# A search over the strain along the line at right angles to a shortest lattice vector under uniaxial stress for a chosen band gap of GaInSeS (single layer)

Using HSE06@PBE in GPAW 26.7.0, we seek the strain along the line at right angles to a shortest lattice vector under uniaxial stress for which the band gap of GaInSeS (single layer) comes to 2.075 eV, allowing a tolerance of 0.010 eV. Before these calculations, the structures had been relaxed with PBE. Only the settings 0, +1.2, +2.4 and +4.8 % were available for the calculations, and any answer must be drawn from them.

The first run, at 0 %, gives 2.124 eV. With the first run at a limit of the range and its value too high, the search could move in one direction only. It turned next to +1.2 %, and the result was 2.071 eV.

The value is therefore acceptable, and the search concludes after two runs in total. An interpolation between the runs places an exact value of 2.075 eV at roughly +1.11 %.